We want to find the biaxial strain in the (0001) plane at which Hf3VS8 (P-3m1) has a volume per atom of 21.29 Å³, to within 0.06 Å³, using rVV10 calculations in the unnamed code. Calculations are available only at the following settings: -2, -1, 0, +1 and +2 %.

Starting at 0 %, the result is 21.58 Å³. The value so far is too high. Since stretching a crystal usually gives it more volume, the next setting to try is -1 %, which gives 21.30 Å³. This is within the tolerance, so the search ends here after two runs.